So here's the problem: for NaScHf2O6 (I-42m), what pressure gives a density of 6.98 g/cm³, to within 0.03 g/cm³? We'll work it out with PBE calculations in GPAW 26.7.0. Runs exist for 0, 4, 8 and 16 GPa. Those are the only settings we can pick from.

The first run, at 0 GPa, gives 6.83 g/cm³. The current value is too low. It is known that pressure raises the density. Following that, the next setting is 4 GPa, with a result of 6.98 g/cm³. This is close enough to the target of 6.98 g/cm³, and we can stop.